One candidate at a time, the minimum direct gap of 14 crystals that contain lithium is calculated with optB88-vdW in CP2K 2026.2 until one comes to 2.4 eV, within 0.2 eV. For all candidates, the mean atomic mass is known beforehand:

```
candidate      structure  mean atomic mass (u)
KLiSn4Cl10          I422                  54.7
LiAg2PS4           I-42m                  47.7
SrLi2SnS4          I-42m                  43.6
LiAlO2             I-42d                  16.5
Li2GaInS4            I-4                  40.8
Li2PtH6            Fm-3m                  23.9
LiInSi      half-Heusler                  49.9
Cs2LiYCl6          Fm-3m                  57.4
LiYSe2              R-3m                  63.4
LiCuO2              C2/m                  25.6
LiF            rock salt                  13.0
Li2BrCl             P3m1                  32.3
Li2ClF              P3m1                  17.1
Li3NbS4            P-43m                  30.2
```

In earlier results for crystals that contain lithium, the minimum direct gap is mostly smaller when the mean atomic mass is higher. This is used to choose the next candidate. The first candidate is Li2BrCl, with a calculated minimum direct gap of 5.0 eV. The result exceeds the target. Next is a crystal with a higher mean atomic mass, LiInSi (49.9 u), which gives 0.2 eV. Joining the last two results by a straight line, the target corresponds to a mean atomic mass near 41.8 u. Next is Li2GaInS4, at 40.8 u, giving 2.3 eV. This crystal meets the criterion, so no further candidates are checked.